The task: find the share of Ti replaced by V at which the density of TiS2 (rutile) comes to 3.162 g/cm³, within 0.030 g/cm³. The runs use MACE-MPA-0 in MACE. Only a limited set of settings is available. It consists of 0, 25, 50, 75 and 100 %.

At 100 %, the first run gives 3.711 g/cm³. The first run used the setting at one end of the range. Its result was too high. Only settings on one side remain, so 75 % comes next. It gives 3.551 g/cm³. Next comes a linear estimate. The last two runs point to about 14 %. At 25 %, the closest setting, the result is 3.277 g/cm³. By a straight line through the last two points, the target lies at about 4 %. The run at 0 %, the nearest setting, gives 3.160 g/cm³. This is within the tolerance. The search ends.